# Screening sheets that contain cobalt by ionisation energy

The question is which of 10 sheets that contain cobalt has an ionisation energy of 6.4 eV, within 0.1 eV. I calculated the ionisation energy one candidate at a time with rev-vdW-DF2 in VASP. Here is the mean nearest-neighbour distance for each candidate, taken from earlier calculations:

| candidate | form | mean nearest-neighbour distance (Å) |
|---|---|---|
| CoPS3 | 2 layers | 2.164 |
| CoSbS3 | single layer | 2.322 |
| CdCoCl4 | single layer | 2.479 |
| CoNiBr4 | single layer | 2.536 |
| FeCoP2S6 | single layer | 2.111 |
| CoCl2 | parallel, Cl over a deeper Cl | 2.415 |
| CoAs2PCl2 | single layer | 2.228 |
| CoBr2 | parallel, Br over Br | 2.566 |
| CoIrCl6 | single layer | 2.269 |
| CrCoS2Br2 | 2 layers | 2.347 |

Earlier results for sheets that contain cobalt suggest that the ionisation energy is mostly higher when the mean nearest-neighbour distance is larger. That guided my choice. The first run, on CdCoCl4, gives 6.6 eV. With the value too high, the next candidate is CoCl2, with a smaller mean nearest-neighbour distance (2.415 Å). It yields 6.4 eV. That matches 6.4 eV, so this is the crystal I was after, found in two runs.